**GeO2 (rutile): determination of the pressure that yields a target lattice parameter a**

It is to be determined at which pressure the lattice parameter a of GeO2 (rutile) reaches 4.365 Å, within 0.003 Å. This is answered by calculations with PBEsol in VASP 6.6.1. Only the settings 0, 2, 4 and 8 GPa are available for runs.

The initial setting is 0 GPa, for which the calculation gives 4.426 Å. Because pressure usually shortens the lattice parameters and the current value is too high, 2 GPa is chosen for the next run. It yields 4.410 Å.

A linear estimate places the target at about 7.6 GPa. Since 8 GPa is the nearest setting available, the next run is made there, with a result of 4.367 Å. This result is accepted as within the tolerance, and the search is concluded.

The runs are summarized in the following table in chronological order.

```
pressure (GPa)  a (Å)
0               4.426
2               4.410
8               4.367
```